We look for the strain along [0001] under uniaxial stress at which NaSbTe2 (R-3m) has a mean nearest-neighbour distance of 3.1472 Å. A deviation of up to 0.0005 Å is accepted. Each run is a CHGNet 0.3.0 calculation with the chgnet package. Only the settings 0, +1.2, +2.4 and +3.6 % are available for runs.

The search begins at 0 %, with a result of 3.1420 Å.

The search stands at a value that is too low. It is known that stretching a crystal usually moves its atoms apart. Following that, the next setting is +1.2 %. It gives 3.1443 Å.

Drawing a straight line through the last two results gives about +2.7 %. The next run is at +2.4 %, the nearest option. The result is 3.1475 Å.

That is close enough to 3.1472 Å. We stop after three runs.